**Biaxial strain in the (0001) plane needed for SiO2 (P3_221) to reach a target birefringence**

At which biaxial strain in the (0001) plane does the birefringence of SiO2 (P3_221) come to 0.006, within 0.001? PBEsol calculations in VASP 6.6.1 were used to find out. Runs were possible only at 0, +1.2, +2.4 and +3.6 %.

Run one was done at 0 % and gave 0.010.

The initial setting was at one end of the range, and the result was too high. All remaining candidates lay on one side of it. The next run used +2.4 % and gave 0.002.

A straight-line estimate through the last two results gave roughly +1.2 %. Rounded to the nearest available setting, +1.2 %, this yielded 0.006.

The result met the target of 0.006 within the tolerance, so no further runs were made.

The runs described above are listed below in the order in which they were carried out.

```
strain (%)  birefringence, extraordinary less ordinary index
0                                                      0.010
2.4                                                    0.002
1.2                                                    0.006
```